The question is which biaxial strain in the (11-20) plane brings the Fermi velocity of PtRu (WC type) to 3.617 ×10⁵ m/s, within 0.020 ×10⁵ m/s. It is answered by r2SCAN calculations carried out with VASP 6.6.1. Runs are available at -3, -1.5, 0, +1.5 and +3 % and at no intermediate or further settings.

The first run, at 0 %, gives 3.700 ×10⁵ m/s.

The value is above the target, and the direction of change is not yet known, so a second run is done at +1.5 %, giving 3.613 ×10⁵ m/s.

Since this is close enough to 3.617 ×10⁵ m/s, the search is complete.